Finding the pressure at which the lattice parameter c of B5As3N2 (Imm2) is 4.284 Å, within 0.005 Å, took several PBE calculations in GPAW 26.7.0, which I describe below. Runs are possible only at 0, 4, 8, 12 and 16 GPa, so that is the set of settings to choose from.

My starting point was 0 GPa, and the result there was 4.384 Å.

The value so far was too high, and since pressure usually shortens the lattice parameters, the next setting had to lie on the side that corrects this. I chose 4 GPa, which gave 4.355 Å.

Drawing a straight line through the last two results puts the target at roughly 13.8 GPa. The closest setting I could use was 12 GPa, and there the result was 4.304 Å.

The last two runs, joined by a straight line, point to about 15.1 GPa. I ran the nearest setting available, 16 GPa, which came out at 4.282 Å.

This run, at 16 GPa, gave 4.282 Å, which is close enough to 4.284 Å, and so four runs were enough.